The question here is at which share of Zn replaced by Mg the density of Zn2HgSe3 (Imm2) reaches 5.7 g/cm³, within 0.1 g/cm³, and calculations with PBEsol in VASP 6.6.1 are used to answer it. It should be kept in mind that the available settings are restricted to 0, 25, 50, 75 and 100 %, and no calculation can be performed between or beyond them.

The first run, at 25 %, gives 6.1 g/cm³.

As the result is too high and one run is not enough to tell the direction, we try 0 % next, which gives 6.5 g/cm³.

Taking the last two results as lying on a straight line gives an estimate of about 50 % for the target. The closest setting available is 50 %, where the calculation gives 5.7 g/cm³.

That is close enough to 5.7 g/cm³, so no further run is needed.